Using PET-OMat-S in UPET 0.3.1, we search for the strain along [1-100] under uniaxial stress at which the transverse strain of SnC (P6_3mc) equals -0.266 % to within 0.060 %. The only settings at which we can run the calculation are -3, -1.5, +1.5 and +3 %.

The search opens with a run at +3 %, which gives -0.525 %.

So far the result is too low. Physics tells us that a crystal that is stretched in one direction usually shrinks across it, and following that hint we move to +1.5 %, where the value comes out at -0.274 %. Since this is within the tolerance of the target, the search ends at this point.